### Finding a crystal with a target electron affinity among films that contain arsenic

We want to find, among 10 films that contain arsenic, one with an electron affinity of 3.903 eV (within 0.040 eV). Each candidate is calculated in turn using LAK in VASP 6.6.1. All structures used here come from an earlier relaxation with LDA.

The band gap values below come from earlier calculations, one for each candidate.

\begin{tabular}{lrrr}
\hline
candidate & crystal structure & film & band gap (eV) \\
\hline
Al4As3P(10-10) & – & 14 Å, P at the surface & 2.2 \\
GaIn2As3(100) & I-4m2 & 8.3 Å & 1.3 \\
AlAs(10-10) & – & 14 Å, As at the surface & 2.0 \\
Al4SbAs3(10-10) & – & 14 Å, Sb at the surface & 1.1 \\
AlBAs2(11-20) & R3m & 9.1 Å & 0.8 \\
Al2InSb2As(100) & I-4m2 & 8.6 Å & 0.9 \\
Al4As3N(10-10) & – & 14 Å, N at the surface & 1.7 \\
AlIn2As2P(010) & Cm & 8.3 Å & 1.7 \\
ZnGeAs2(110) & – & 8 Å, As at the surface & 0.6 \\
Zn2Ge2BiAs3(110) & – & 8 Å, Bi at the surface & 0.3 \\
\hline
\end{tabular}

Earlier results for films that contain arsenic suggest that a larger band gap usually goes with a smaller electron affinity, and we use that to guide the choice.

Starting with Al4As3P(10-10), the calculated electron affinity is 3.636 eV. That falls short, so the next candidate is AlIn2As2P(010), with a smaller band gap of 1.7 eV. Its result is 3.808 eV. The linear estimate from the last two results is a band gap of roughly 1.4 eV. GaIn2As3(100), with 1.3 eV, is the closest of those left, and its result is 3.778 eV. For GaIn2As3(100) the result moved away from the target, which shows that the band gap alone is not a reliable guide. Since the result is too low, I moved to a crystal with a smaller band gap, namely Al2InSb2As(100) (0.9 eV), which gives 3.911 eV. So this is the one, and the search ends after four runs.